# Search among point defects in crystals that contain oxygen for a target change in volume per atom

The search concerns 11 point defects in crystals that contain oxygen, of which one with a change in volume per atom of 10.4 % (within 0.3 %) is wanted. Each change in volume per atom is calculated separately with GFN1-xTB in tblite 0.8.0. The distance to the site's neighbours of each candidate is known from earlier calculations and is listed below.

| candidate | crystal structure | defect | mean distance to neighbours (Å) |
|---|---|---|---|
| IrRu3O8 | R-3 | Cl-doped, cell of 24 atoms | 2.288 |
| Ga3InO6 | Cm | 16.7% Si | 1.660 |
| Ti4O5 | I4/m | N-doped, cell of 36 atoms | 2.022 |
| Ga4SnO8 | C2/m | Al-doped, cell of 26 atoms | 1.796 |
| Ru2O3 | C2/c | 4.17% F | 2.285 |
| MgGa2O4 | spinel | Li-doped, cell of 28 atoms | 2.011 |
| Ti2O | CdI2 type | S-doped, cell of 27 atoms | 2.311 |
| TiO2 | P4_2/mnm | F-doped, −1.2% biaxial strain in the (001) plane, cell of 24 atoms | 2.099 |
| Ga2O3 | C2/m | Si-doped, cell of 30 atoms | 1.661 |
| TiO | P-62m | 5.56% Pb | 2.437 |
| RuO2 | rutile | 12.5% Cl | 2.397 |

For point defects in crystals that contain oxygen, a larger distance to the site's neighbours has mostly been found together with a larger change in volume per atom. The next candidate is chosen on this basis. For Li-doped MgGa2O4, taken first, the change in volume per atom is found to be -0.6 %. The value lies below the target. The next candidate, RuO2 with 12.5% Cl, has a larger distance to the site's neighbours (2.397 Å) and yields 10.6 %. The target is met by this crystal, so no further candidates are examined.